**Selection from crystals of three elements by mean nearest-neighbour distance**

Which of 8 crystals of three elements has a mean nearest-neighbour distance of 2.504 Å, within 0.010 Å? The mean nearest-neighbour distance is calculated with TPSS in VASP, one candidate at a time.

The mean atomic mass of each candidate is already known and is listed below.

| candidate | mean atomic mass (u) |
|---|---|
| CuBiF4 (R-3m) | 58.1 |
| In2TeSe (P4/mmm) | 109.1 |
| HfPt6Si6 (P6/mmm) | 116.7 |
| Mn2Hg2N (Cmmm) | 105.0 |
| Li6Br3N (P-3m1) | 29.5 |
| Cs2PtC2 (P-3m1) | 97.0 |
| ScGa3O6 (Cm) | 35.0 |
| Zn2TeS (R3m) | 72.6 |

The choice of candidates follows a trend seen in earlier results for crystals of three elements, where a higher mean atomic mass mostly goes with a larger mean nearest-neighbour distance.

First, Cs2PtC2 is calculated. Its mean nearest-neighbour distance is 2.249 Å. This is below the target, so the next candidate has a higher mean atomic mass: HfPt6Si6, with a mean atomic mass of 116.7 u. It gives 2.500 Å. This matches the target within the tolerance, so this crystal is the one sought.